The aim is to find, among 10 chlorine-doped crystals, a crystal whose substitution energy is 3.02 eV to within 0.10 eV. Candidates were calculated one after another using MACE-MPA-0 in MACE 0.3.16.

The change in volume per atom of each candidate is known from earlier calculations and is listed in the table below.

| candidate | crystal structure | defect | change in volume (%) |
|---|---|---|---|
| Cu3BiS3 | P2_12_12_1 | Cl-doped, cell of 28 atoms | 0.047 |
| Nb2SnC | P6_3/mmc | Cl-doped, cell of 32 atoms | 1.932 |
| Cd4Te3Se | Pmm2 | Cl-doped, cell of 32 atoms | 0.939 |
| Cu2GeSe3 | Imm2 | Cl-doped, cell of 30 atoms | 0.860 |
| TiIrO4 | Cmmm | Cl-doped, cell of 24 atoms | 3.116 |
| Zn3CdSeS3 | Cm | Cl-doped, +1.6% biaxial strain in the (001) plane, cell of 32 atoms | 0.125 |
| Mg2ZnCd2S5 | Imm2 | Cl-doped, cell of 30 atoms | 0.715 |
| Pd3PtTe4Se4 | P3m1 | Cl-doped, cell of 36 atoms | 0.309 |
| Ti3CN2 | P-3m1 | Cl-doped, cell of 24 atoms | 4.865 |
| NbN | NiAs type | Cl-doped, cell of 36 atoms | 2.882 |

Earlier results for chlorine-doped crystals show that those with a larger change in volume per atom mostly have a higher substitution energy. This tendency guides the choice of the next candidate.

For Cl-doped Cu2GeSe3, the first candidate, the calculated substitution energy is -0.16 eV. The value lies below the target. Cl-doped Ti3CN2, whose change in volume per atom is larger at 4.865 %, is therefore calculated next and gives 3.71 eV. To lower the result, a candidate with a smaller change in volume per atom is needed. Cl-doped NbN, at 2.882 %, gives 2.99 eV. This crystal meets the target within the tolerance and is the one sought.